Using UPET with PET-OMAD-S, we vary the share of Sb replaced by Ge for AlGa2InSb4 (Pmm2) until its lattice parameter a comes to 4.391 Å, within 0.004 Å. The available runs cover 0, 6.25, 12.5 and 25 % and no other settings.

A first run at 6.25 % yields 4.367 Å. This is too low, and one run does not show which way to go. A second run at 0 % gives 4.392 Å. This is within the tolerance, so the search stops here.